For InAuI4 (C2/m), I searched for the pressure that gives a lattice parameter c of 7.2528 Å within 0.0200 Å, using calculations with PBE+D3(BJ) in VASP. I could only run the calculations at 0, 1, 2, 3 and 4 GPa.

For a starting point I chose 2 GPa. This gave 7.1476 Å. The value so far was too low. Since pressure usually shortens the lattice parameters, I moved to 0 GPa, which gave 7.3623 Å.

I drew a straight line through my last two results, which crosses the target near 1.0 GPa. The nearest setting available was 1 GPa, giving 7.2407 Å. Since this lies within the tolerance, I took it as the final result and stopped.